At which pressure does the density of TiSi (Cmmm) reach 4.48 g/cm³, to within 0.01 g/cm³? Calculations with PET-OMat-S in UPET 0.3.1 are used to find out. A run may be requested at 0, 2.5, 5 and 7.5 GPa, but not at any other setting.

We begin at 7.5 GPa, which gives 4.56 g/cm³. As things stand the result is too high. We know that pressure raises the density, and this points towards 2.5 GPa. That setting gives 4.40 g/cm³.

The last two points, joined by a straight line, reach the target at about 5.0 GPa. The closest available setting, 5 GPa, gives 4.48 g/cm³. Since this is close enough to 4.48 g/cm³, the search ends at this point.